Question: at what pressure does the volume per atom of WMoN2 (P-3m1) reach 9.94 Å³, within 0.02 Å³? I answered this with PBE calculations in CP2K. There are no runs outside 0, 4, 8 and 16 GPa, so intermediate settings cannot be checked.

A first run at 16 GPa yields 9.74 Å³.

The value so far is too low. Since pressure lowers the volume per atom, the next setting to try is 4 GPa, which gives 10.03 Å³.

A straight line through the last two runs hits the target at about 7.7 GPa. The nearest available setting is 8 GPa, which gives 9.93 Å³.

The target was 9.94 Å³, and this result is within the tolerance, which ends the search.